**Finding the biaxial strain in the (001) plane that gives CdF2 (rutile) a chosen band gap**

The aim is a band gap of 2.715 eV for CdF2 (rutile), within 0.004 eV, and the setting to vary is the biaxial strain in the (001) plane. Each run is a PBEsol calculation in VASP. Keep in mind that the only settings I am able to compute are -2.4, -1.2, 0, +1.2 and +2.4 %.

My first calculation is at 0 %. It gives 2.744 eV. The result lies above the target, and a second run is needed to find the direction. At +1.2 % it comes out at 2.768 eV. From a straight line through the two latest points I estimate about -1.5 %. So I run at -1.2 %, the nearest setting available, and find 2.727 eV. A linear estimate based on the last two runs points to about -1.9 %. At -2.4 %, the nearest available setting, the result is 2.716 eV. That meets the target 2.715 eV within the tolerance, and I stop.

The table below lists all the runs I have just described, in the order in which I made them.

\begin{tabular}{lr}
\hline
strain (\%) & band gap (eV) \\
\hline
0 & 2.744 \\
1.2 & 2.768 \\
-1.2 & 2.727 \\
-2.4 & 2.716 \\
\hline
\end{tabular}